I look for the share of Pt replaced by Sn at which the lattice parameter a of PtTe2 (CdI2 type) comes to 4.1400 Å, within 0.0100 Å, using SG4 in VASP. Runs were possible only at 0, 25, 50, 75 and 100 %, so the answer is limited to these settings.

The first run, at 0 %, gives 4.0403 Å. The first run uses the setting at one end of the range and gives a value that is too low. Only settings on one side remain, so 25 % comes next. It gives 4.0862 Å.

A straight line through the last two runs reaches the target at about 54 %. The nearest available setting is 50 %, which gives 4.1419 Å. This result is within the tolerance, which ends the search after three runs.

All runs mentioned so far are summarized below, in the order they were done.

```
share replaced (%)   a (Å)
0                   4.0403
25                  4.0862
50                  4.1419
```